### Selecting among crystals of space group R3m by their shear moduli

This search targets a shear modulus of 12.8 GPa (within 3.0 GPa) among 13 crystals of space group R3m. I calculate candidates one by one with PET-MAD-S 1.6 in UPET.

For each candidate, earlier calculations provide the mean nearest-neighbour distance, which I list below.

```
candidate    mean nearest-neighbour distance (Å)
TaSi4C5                                   1.9087
ZnCd4Te5                                  2.7778
InSiP                                     2.4200
Hf4Te3SeS4                                2.6402
SrCuAgSi                                  2.6928
BSbAsP                                    2.1360
Si2Ge7Sn                                  2.4566
NbAuGeC                                   2.2052
HgZnTe2                                   2.6960
Al3In2As2P3                               2.4161
MgZnSe2                                   2.4857
TiTa2NbN4                                 2.1481
Ga4InBi3P2                                2.5356
```

For crystals of space group R3m, earlier results indicate that the shear modulus is mostly lower where the mean nearest-neighbour distance is larger. This guides my choice. The first candidate is Al3In2As2P3, for which I obtain 36.3 GPa. Too high. A crystal with a larger mean nearest-neighbour distance comes next, namely Ga4InBi3P2 at 2.5356 Å, which gives 28.1 GPa. Following a straight line through the last two results, the target should lie near a mean nearest-neighbour distance of 2.7586 Å. The closest remaining candidate, ZnCd4Te5 at 2.7778 Å, gives 13.4 GPa. The value agrees with 12.8 GPa within the tolerance, so this crystal is the answer to the search.